Here I look among 9 crystals of space group I-42m that contain oxygen for one with a density of 3.13 g/cm³ within 0.10 g/cm³, calculating each candidate in turn with r2SCAN in VASP 6.6.1.

The mean atomic mass of each candidate is already known and listed below.

| candidate | mean atomic mass (u) |
|---|---|
| ZrSi2GeO8 | 29 |
| K3NbO8 | 28 |
| MgZn3O4 | 36 |
| KLaRu2O6 | 48 |
| HfSn3O8 | 55 |
| KScRu2O6 | 38 |
| Al4CN2O | 20 |
| LiLaTi2O6 | 34 |
| BaCaRu2O6 | 48 |

Earlier results for crystals of space group I-42m that contain oxygen show that those with a higher mean atomic mass mostly have a higher density. I use this to choose the next candidate.

The first candidate is HfSn3O8. Its density is 8.08 g/cm³. To bring the value down I need a lower mean atomic mass, so I calculate Al4CN2O (20 u) and find 3.16 g/cm³. This is the crystal I was looking for, found after two runs.